Suppose we need a crystal with a density of 13.8 g/cm³, within 0.2 g/cm³, from a set of 12 crystals that contain platinum. Calculations with PBE in VASP are done for one candidate after another.

The candidates and their known mean atomic mass are these:

| candidate | structure | mean atomic mass (u) |
|---|---|---|
| Co2PdPtSi4 | Pm | 66.46 |
| TiAlCoPt | P4mm | 82.22 |
| Pd3Pt | Cu3Au type | 128.59 |
| CsPt2Se3 | R-3m | 126.66 |
| Mn6CoPt5 | Pmmm | 113.66 |
| Co2Pt2Si3Ge | Pm | 83.11 |
| ZrTiPt2Si2 | Pmn2_1 | 97.57 |
| NiCu2Pt | Cmmm | 95.22 |
| Li2Pt | P6_3/mmc | 69.65 |
| LaPt5 | P6/mmm | 185.72 |
| MgPt6PbO8 | Pm-3 | 95.62 |
| NiPtSi | P3m1 | 93.95 |

Since earlier results for crystals that contain platinum show that a higher mean atomic mass mostly goes with a higher density, this trend serves as a guide in the search.

We begin with MgPt6PbO8, which gives 12.7 g/cm³.

Being below the target, this points to a higher mean atomic mass, so we try Mn6CoPt5 at 113.66 u. It yields 13.0 g/cm³.

That falls short, so a crystal with a higher mean atomic mass is next. For CsPt2Se3, with a mean atomic mass of 126.66 u, we find 7.0 g/cm³.

Against expectation, CsPt2Se3 moved away from the target, a reminder that the mean atomic mass is only a rough guide. Being below the target, this points to a higher mean atomic mass, so we try LaPt5 at 185.72 u. It yields 16.2 g/cm³.

This is too high, so we turn to a crystal with a lower mean atomic mass: Pd3Pt, with 128.59 u. It gives 13.9 g/cm³.

This is the crystal that was sought, so the search ends here.